## Tuning the minimum direct gap of GaInSe2 (single layer) by biaxial strain in its plane

The biaxial strain in its plane is varied until the calculated minimum direct gap of GaInSe2 (single layer) comes within 0.1 eV of 2.2 eV. All runs use HSE06@PBE in GPAW. The crystal structures were relaxed beforehand with PBEsol, a different method from the one used for these values. Runs are restricted to the settings 0, +1, +2 and +3 %.

The initial run is made at 0 % and gives 2.7 eV. At the limit of the range the value obtained was higher than required. The search therefore moves inward to +2 %, for which the calculation gives 2.2 eV. As this is within the tolerance of the target value, no further runs were made. The search required two runs.